**Pressure as a control on the volume per atom of SnSiO4 (P2_1/c)**

The aim here is to find the pressure at which SnSiO4 (P2_1/c) attains a volume per atom of 9.52 Å³, to within 0.02 Å³. The volume per atom is computed with PET-OMAD-S+D3(BJ) in UPET. No settings other than 0, 2.5, 5 and 7.5 GPa were considered in the runs.

Starting at 0 GPa, the result is 9.68 Å³. The current value is too high, and the physics offers a clear guide here: pressure lowers the volume per atom. Following this, the search turns to 2.5 GPa, where the value is 9.58 Å³.

A linear estimate from the last two results places the target near 4.0 GPa. We therefore run at 5 GPa, the closest available setting, and obtain 9.48 Å³. No available setting meets the target of 9.52 Å³ within the tolerance. The results for the neighbouring settings 2.5 GPa and 5 GPa bracket it, but both miss. Of the two, 5 GPa comes closest, giving 9.48 Å³, and linear interpolation places the target at roughly 4.0 GPa.